At what pressure does the Fermi velocity of ZrAg (P4/nmm) come to 5.16 ×10⁵ m/s, within 0.02 ×10⁵ m/s? To answer this, we ran calculations with optB88-vdW in SIESTA at a sequence of settings. Only the settings 0, 3, 6, 9 and 12 GPa were available for runs, and no values between them have been computed.

We began at 0 GPa and obtained 4.96 ×10⁵ m/s. Since the first result was too low and had come from a setting at the edge of the range, every remaining candidate lay on a single side of it. The search moved to 3 GPa, and this run gave 5.09 ×10⁵ m/s. A linear estimate from the latest two points places the target at roughly 4.6 GPa, and the run at the nearest setting, 6 GPa, returned 5.17 ×10⁵ m/s. This lies within the tolerance, so the search ended here after three runs.